## Finding the biaxial strain in the (001) plane that gives NbC (rock salt) a chosen product of resistivity and mean free path

The aim is to find the biaxial strain in the (001) plane that brings the product of resistivity and mean free path of NbC (rock salt) to 7.34 ×10⁻¹⁶ Ω m² within 0.01 ×10⁻¹⁶ Ω m². We calculate this with r2SCAN in the unnamed plane-wave code. We compute this quantity only at 0, +1, +2 and +3 %.

We start at 0 % and obtain 7.22 ×10⁻¹⁶ Ω m². Because the first run sits at an extreme setting and its value falls short of the target, every remaining candidate lies on one side. The next run uses +1 % and yields 7.23 ×10⁻¹⁶ Ω m². Moving further, to +3 %, gives 7.34 ×10⁻¹⁶ Ω m², as the previous step went the right way but stopped short of the target. This result lies within the tolerance, and the search ends.

We summarize all of these runs below, in the order in which they were made.

\begin{tabular}{lr}
\hline
strain (\%) & resistivity × mean free path (×10⁻¹⁶ Ω m²) \\
\hline
0 & 7.22 \\
1 & 7.23 \\
3 & 7.34 \\
\hline
\end{tabular}